## Finding the strain along [110] under uniaxial stress that gives WMoC (I-4m2) a target density

At which strain along [110] under uniaxial stress does the density of WMoC (I-4m2) reach 13.33 g/cm³, within 0.01 g/cm³? I answer this with PBEsol calculations in VASP 6.6.1. The available settings are -1.6, -0.8, 0, +0.8 and +1.6 %, and I have no runs between them.

My first run is at 0 % and yields 13.29 g/cm³.

Because stretching a crystal usually lowers its density and the current value is too low, the next setting to try is -0.8 %. It gives 13.33 g/cm³.

This is within the tolerance, so I stopped after two runs.